The question here is which of 13 crystals that contain niobium has a density of 11.070 g/cm³, within 0.200 g/cm³. The density is calculated one candidate at a time with PET-OMat-S in UPET. Known values of the mean atomic mass for the candidates are collected in this table.

```
candidate	structure	mean atomic mass (u)
Nb4W3	R3m	132
Nb4BP2N	P-3m1	57
TaNb4N5	C2/m	62
TaNbC	P3m1	95
Nb2Fe8WMo	P3m1	76
Sc2Nb2AgAu	Cm	97
Sr2NbGaO6	P4/mmm	43
Nb3Pt	Pm-3n	118
Zr2TaNbN4	P-6m2	64
Ta2Nb3N5	P-6m2	71
Ti3Nb3Al2C4	P-3m1	44
Zr2NbC	P6_3/mmc	72
Nb3Cr2N5	C2/m	45
```

Among crystals that contain niobium, a higher mean atomic mass has mostly gone together with a higher density in earlier results. The search uses this as a guide.

Starting with Nb3Cr2N5, we obtain a density of 7.385 g/cm³. Since the value is too low, the next candidate is TaNbC, with a higher mean atomic mass of 95 u. Its result is 11.195 g/cm³. It matches the target of 11.070 g/cm³ within the tolerance, and the search stops after two runs.